**Which pressure gives TiWN2 (R-3m) the wanted volume per atom**

The volume per atom of TiWN2 (R-3m) depends on the pressure. Which pressure gives 9.87 Å³, within 0.01 Å³? PBE calculations in VASP 6.6.1 are used to find out. Runs are available only at 0, 1.5, 3 and 6 GPa.

First run: 0 GPa, giving 9.91 Å³. The value is too high, and pressure lowers the volume per atom. So 3 GPa comes next. It gives 9.82 Å³. The last two runs, joined by a straight line, point to about 1.3 GPa. The closest available setting is 1.5 GPa, which gives 9.87 Å³. This is within the tolerance. The search ends.